The target is a longitudinal speed of sound of 2.74 km/s, with a tolerance of 0.10 km/s. There are 10 crystals that contain gallium to choose from. Each longitudinal speed of sound comes from a MACE-MPA-0 calculation in MACE 0.3.16. Each candidate has a known mean atomic mass. These values are listed here.

```json
[
  {"candidate": "Al2GaSbP2", "structure": "P3m1", "mean atomic mass (u)": 51},
  {"candidate": "GaInAs2", "structure": "R3m", "mean atomic mass (u)": 84},
  {"candidate": "Al2Ga2In2SbAs5", "structure": "C2", "mean atomic mass (u)": 77},
  {"candidate": "YGaO3", "structure": "C2/m", "mean atomic mass (u)": 41},
  {"candidate": "Al4Ga3As7", "structure": "R3m", "mean atomic mass (u)": 60},
  {"candidate": "GaTlCu2S4", "structure": "I-42m", "mean atomic mass (u)": 66},
  {"candidate": "GaSbSe3", "structure": "Cc", "mean atomic mass (u)": 86},
  {"candidate": "Al2Ga2SbAs3", "structure": "Pm", "mean atomic mass (u)": 67},
  {"candidate": "Ga4C", "structure": "R-3m", "mean atomic mass (u)": 58},
  {"candidate": "GaAlSb2", "structure": "Pmn2_1", "mean atomic mass (u)": 85}
]
```

Earlier results for crystals that contain gallium show a trend. Those with a higher mean atomic mass mostly have a lower longitudinal speed of sound. This trend guides the choice of candidates.

The search starts with Al2Ga2In2SbAs5. The result is 4.42 km/s. The value exceeds the target. The search moves to a higher mean atomic mass. GaSbSe3 has 86 u and gives 2.53 km/s. A straight line through the last two results puts the target at a mean atomic mass of about 85 u. Of the crystals left, GaAlSb2 comes nearest, with 85 u. It gives 4.25 km/s. The search ends here without a match. Based on the results so far and the rule that guided the search, the wanted crystal should have a mean atomic mass between 85 u and 86 u. None of the untried candidates falls in that range. The closest result was that of GaSbSe3, at 2.53 km/s.